The target here is a volume per atom of 16.08 Å³ for Al2Ga4As3N3 (P3m1), accepted within 0.03 Å³. Runs at different values of the biaxial strain in the (0001) plane are calculated with PBEsol in VASP 6.6.1 until one meets it. The set of settings for which runs can be carried out is fixed to -3, -2, -1 and 0 %.

The first run, at 0 %, gives 16.31 Å³. A result that is too high can be corrected with a known relation, namely that stretching a crystal usually gives it more volume. Following it, the search continues at -2 %, which gives 15.89 Å³. A straight line through the last two runs reaches the target at about -1.1 %. The nearest available setting is -1 %, which gives 16.10 Å³. This result is within the tolerance, so the search ends here.